# Locating the pressure at which BN (wurtzite) reaches a target minimum direct gap

Calculations with WC in SIESTA 5.4.2 determine the pressure at which BN (wurtzite) has a minimum direct gap of 8.490 eV, to within 0.006 eV. Before these calculations, all structures had been relaxed with PBEsol. The available settings are limited to 0, 2.5, 5, 7.5 and 10 GPa.

At 0 GPa the result is 8.407 eV. The first run used the setting at one end of the range, and its value came out too low. That leaves only the settings on one side, so 5 GPa is tried next. It gives 8.464 eV. By a linear estimate the target lies at about 7.3 GPa. The next run is at the nearest available setting, 7.5 GPa: 8.492 eV. This is within tolerance. The search ends.